Here the search runs over crystals, not settings: 10 crystals with the wurtzite structure, each calculated in turn with revTPSS in VASP, until one has a band gap of 1.8 eV within 0.2 eV. Before these calculations, the structures had been relaxed with a different method, PBEsol. For guidance we use the mean atomic mass, which is known for all candidates:

| candidate | mean atomic mass (u) |
|---|---|
| AlAs | 51.0 |
| GaAs | 72.3 |
| BN | 12.4 |
| InSe | 96.9 |
| SiSn | 73.4 |
| BeO | 12.5 |
| InAs | 94.9 |
| CdS | 72.2 |
| SiC | 20.0 |
| InP | 72.9 |

We can use a trend from earlier results: in crystals with the wurtzite structure, a higher mean atomic mass usually comes with a smaller band gap. First comes InP: 0.9 eV. Too low. We pick a crystal with a lower mean atomic mass, CdS (72.2 u), and get 1.4 eV. This lies below the target. A crystal with a lower mean atomic mass comes next, namely SiC (20.0 u), and the result is 2.1 eV. A straight line through the last two results puts the target at a mean atomic mass of about 42.4 u. Of the crystals left, AlAs (51.0 u) comes nearest, and it gives 1.8 eV. This crystal meets the target within the tolerance, and the search ends after four runs.